The task is to find the strain along [100] under uniaxial stress at which Al2GaIn3N6 (Cm) has a minimum direct gap of 0.71 eV, to within 0.01 eV. I use revPBE in GPAW for the runs. I took the structures from an earlier relaxation with PBEsol. Calculations can be run at -3, -2, -1 and 0 %, but not at values in between or beyond these.

At -2 %, the first calculation yields 0.76 eV. Too high so far. I need a second point to see the direction, and the run at -1 % gives 0.80 eV.

Drawing a straight line through the last two points, I expect the target at about -3.2 %. The run at -3 %, the nearest setting, gives 0.71 eV. That is within the tolerance, so the search stops here.